### Finding the strain along [100] under uniaxial stress that gives WP (Pnma) a target density

At which strain along [100] under uniaxial stress does the density of WP (Pnma) reach 12.161 g/cm³, within 0.005 g/cm³? We answer this with PBE calculations in the unnamed plane-wave code. Our choice is restricted to -1, -0.5, 0, +0.5 and +1 %, because these are the only settings at which a run can be done.

Our first calculation is at 0 %. It gives 12.133 g/cm³. The value so far is too low. Since stretching a crystal usually lowers its density, the next run uses -0.5 %, which gives 12.159 g/cm³. Since this lies within the tolerance, we stop here.